I search for the share of Sb replaced by As that gives ScSbTeSe2 (R3m) a density of 5.72 g/cm³, within 0.01 g/cm³. The runs use PBE+D3(BJ) in VASP. I can run the calculations at 0, 25, 50, 75 and 100 % and at no other settings.

The first run, at 25 %, gives 5.69 g/cm³. That falls short of the target, but one run alone does not show which way to go. At 75 % I get 5.64 g/cm³. The value gets worse, so the direction is wrong. At 0 %, on the other side, I get 5.72 g/cm³. This meets the target 5.72 g/cm³ within the tolerance, so no further runs are needed.

The table below lists all the runs I describe above, in the order I ran them.

| share replaced (%) | density (g/cm³) |
|---|---|
| 25 | 5.69 |
| 75 | 5.64 |
| 0 | 5.72 |